### Finding the share of C replaced by B that gives MgCN2 (P6_3/mmc) the desired maximum gap near the Fermi level

At which share of C replaced by B does the maximum gap near the Fermi level of MgCN2 (P6_3/mmc) come to 3.153 eV, within 0.020 eV? The question was answered with PBEsol calculations carried out in the unnamed code. Runs are available at 0, 5.56, 12.5 and 25 % and at no other settings, which means the setting in question can only be one of these.

The search begins at 0 %, where the result is 3.553 eV. With the first run placed at an extreme setting and its result too high, the remaining choices all lay on one side of it. The search therefore continued with 5.56 %, and the result there was 3.452 eV. From a straight line through the last two runs, the target should be reached at about 22.0 %. The next run is therefore made at 25 %, the nearest setting available, and gives 3.155 eV. That is close enough to 3.153 eV to fall within the tolerance, and no further runs were needed.

The following table gathers these runs, ordered as they were performed.

```
share replaced (%),max. gap near the Fermi level (eV)
0,3.553
5.56,3.452
25,3.155
```